At what isotropic strain does the volume per atom of BaF2 (fluorite) reach 18.62 Å³, within 0.20 Å³? Calculations with PBE in the unnamed code are used to answer this. The settings open to calculation are restricted to -2.75, 0, +0.85 and +2.24 %.

Starting at 0 %, one obtains 20.31 Å³.

The last value was too high, and a stretched lattice has more volume per atom. Accordingly, -2.75 % is tried next and yields 18.68 Å³.

That result lies within the tolerance, and the search is complete.